For Co2PdRuSi8 (Pmmm), which pressure gives a change in volume per atom of -7.4 % within 0.3 %? Calculations with r2SCAN in the unnamed code decide. The admissible settings are 4, 8, 12 and 16 GPa, and no others.

Starting at 8 GPa: -4.0 %. The result exceeds the target. To find the direction, a second run is made at 4 GPa, giving -2.1 %. A straight line through the last two runs reaches the target at about 15.2 GPa. The nearest available setting is 16 GPa, which gives -7.2 %. This is close enough to the target, and the search ends here after three runs.